Which of the crystals that contain aluminium reaches the wanted bulk modulus?

The goal is a bulk modulus of 168.89 GPa, within 6.00 GPa, among 11 crystals that contain aluminium. We calculate candidates one by one with PET-OMat-S+D3(BJ) in UPET.

The table below lists the volume per atom of each candidate from earlier calculations.

| candidate | structure | volume per atom (Å³) |
|---|---|---|
| AlInBi2 | P-4m2 | 35.31 |
| AlGa2AsP2 | Cm | 21.04 |
| AlGa4InSb6 | R3 | 29.87 |
| Al2In4Se3S3 | Cm | 23.67 |
| Al2Ga2InN5 | Cm | 11.79 |
| Sc3AlIn2N6 | P2/m | 11.24 |
| ScAlInN3 | Cm | 13.28 |
| Al4Sb3As | P-43m | 27.45 |
| Al6TeO12 | R-3 | 9.19 |
| Al4AsP3 | P-43m | 20.85 |
| Al3SbAs2 | C222 | 24.78 |

We choose candidates using a trend from earlier results for crystals that contain aluminium: where the volume per atom is larger, the bulk modulus is mostly lower.

First comes AlGa4InSb6, with a result of 48.36 GPa. The value falls short, and ScAlInN3 (volume per atom 13.28 Å³, which is smaller) comes next, giving 151.34 GPa. Fitting a straight line to the last two results gives about 10.45 Å³ for the volume per atom. The closest candidate left is Sc3AlIn2N6 (11.24 Å³), which yields 193.87 GPa. A straight line through the last two results puts the target at a volume per atom of about 12.44 Å³. Of the crystals left, Al2Ga2InN5 comes nearest, with 11.79 Å³. It gives 172.63 GPa. This crystal meets the target of 168.89 GPa, so the search ends after four runs.